# Search over strain along [0001] under uniaxial stress for a wanted minimum direct gap of SiGe3 (P-6m2)

Which strain along [0001] under uniaxial stress gives SiGe3 (P-6m2) a minimum direct gap of 0.297 eV within 0.020 eV? Runs with r2SCAN in GPAW 26.7.0 answer this. Calculations can be run at -2, -1, 0, +1 and +2 % and at no other settings.

Starting at 0 %, the result is 0.390 eV.

Too high, direction unknown from one run. Second run at +1 % gives 0.475 eV.

A straight line through the last two runs reaches the target at about -1.1 %. The nearest available setting, -1 %, gives 0.297 eV.

The search is complete after three runs, as this result lies within tolerance.

The table lists every run in the order performed.

| strain (%) | minimum direct gap (eV) |
|---|---|
| 0 | 0.390 |
| 1 | 0.475 |
| -1 | 0.297 |